**Searching crystals that contain germanium for a wanted maximum zone-centre phonon frequency without LO shift**

Which of 11 crystals that contain germanium has a maximum zone-centre phonon frequency without LO shift of 751 cm⁻¹, within 20 cm⁻¹? To answer this, we run PET-OMat-S calculations in UPET, one candidate at a time. Earlier calculations supply the mean nearest-neighbour distance for all candidates, and I list them here.

```
candidate            mean nearest-neighbour distance (Å)
PdIrSiGe (Pm)                                      2.460
Cu2AgGe (Heusler)                                  2.669
Si4Ge (R3m)                                        2.375
Si3Ge2SnC2 (Cm)                                    2.081
LaMg2Ge2 (P-3m1)                                   2.831
TiNbSi3Ge (C222)                                   2.577
Pd7IrSi6Ge2 (Pm)                                   2.456
Si5GeN8 (I-4)                                      1.758
Pd3Pt3Si2Ge (P-62m)                                2.463
NiPdGe (P3m1)                                      2.448
Pt2Ir2Si3Ge (Pm)                                   2.429
```

The choice follows a trend from earlier results. In crystals that contain germanium, the maximum zone-centre phonon frequency without LO shift is mostly lower when the mean nearest-neighbour distance is larger. For the first candidate, PdIrSiGe, we obtain 376 cm⁻¹. With the result below the target, we turn to a smaller mean nearest-neighbour distance. The candidate Si3Ge2SnC2 has a mean nearest-neighbour distance of 2.081 Å and gives 745 cm⁻¹. The result falls within the tolerance, so this is the crystal the search is after.